For TiSi3O8 (Immm), the share of Si replaced by Hf is varied until the effective hole mass comes within 0.03 mₑ of 2.02 mₑ, with each setting calculated in GPAW 26.7.0 at the PBEsol level. Runs are possible at the following settings only: 0, 33.3, 66.7 and 100 %.

The first run is made at 33.3 % and gives 1.66 mₑ. The value obtained so far lies below the target. To determine the direction in which to proceed, a run at 0 % is added, and 1.44 mₑ is obtained. A linear estimate places the target at about 88 %. Since 100 % is the nearest setting available, the next run is made there, with a result of 2.01 mₑ. The target is thereby met within the tolerance, so no further runs are made.

For reference, all runs are tabulated below in order of execution.

| share replaced (%) | hole mass (mₑ) |
|---|---|
| 33.3 | 1.66 |
| 0 | 1.44 |
| 100 | 2.01 |